# Ni2Pd (Immm): finding the biaxial strain in the (010) plane that gives the wanted in-plane stress

The question here is which biaxial strain in the (010) plane gives Ni2Pd (Immm) an in-plane stress of 2.95 GPa, within 0.40 GPa. I calculated it with PBEsol in VASP 6.6.1. Runs are possible at -2, -1, +1 and +2 % and at no other settings.

At -2 % the result is -4.76 GPa.

The result so far is too low. Since more stretching needs more tensile stress, I moved to +1 %, which gives 1.77 GPa.

From a linear estimate over the last two runs, the target should be near +1.5 %. The nearest setting I can use is +2 %: 3.15 GPa.

That is within the tolerance, so the search ends here.